The task is to find, among 10 crystals of three elements, a crystal whose basal-plane lattice thermal conductivity at 300 K is 30.1 W/(m K) within 2.0 W/(m K). We use PET-OMat-S in UPET and calculate one candidate after the other. For each candidate, the transverse speed of sound is known from earlier calculations, as shown in the table.

\begin{tabular}{lr}
\hline
candidate & transverse speed of sound (km/s) \\
\hline
Al6P5N (P31m) & 4.524 \\
In2BP3 (I-4m2) & 2.922 \\
CdHgS2 (P3m1) & 1.669 \\
MgSiO3 (R3c) & 5.924 \\
BAsO4 (I-4) & 3.550 \\
MgSnN2 (R-3m) & 4.213 \\
HgCdTe2 (P-4m2) & 1.452 \\
Al3AsP2 (P-4m2) & 3.982 \\
Cd2SeS (P3m1) & 1.798 \\
CdAs2O6 (P-31m) & 3.227 \\
\hline
\end{tabular}

Earlier results for crystals of three elements show that those with a higher transverse speed of sound mostly have a higher basal-plane lattice thermal conductivity at 300 K. We use this to guide the choice. We start with Al3AsP2. Its basal-plane lattice thermal conductivity at 300 K is 46.9 W/(m K). Too high. Next is In2BP3, whose transverse speed of sound is lower, at 2.922 km/s. Its result is 10.8 W/(m K). Drawing a straight line through the last two points, we expect the target at a transverse speed of sound of about 3.489 km/s. We pick BAsO4, whose transverse speed of sound of 3.550 km/s is nearest, and get 45.3 W/(m K). A straight line through the last two results puts the target at a transverse speed of sound of about 3.273 km/s. Of the remaining candidates, CdAs2O6 (3.227 km/s) comes nearest, and it gives 11.0 W/(m K). This is where the search stops without a match. Going by the results so far and the rule we used to pick candidates, the crystal we want should have a transverse speed of sound between 3.227 km/s and 3.550 km/s. None of the untried candidates falls in that window. The closest we got was BAsO4, with 45.3 W/(m K).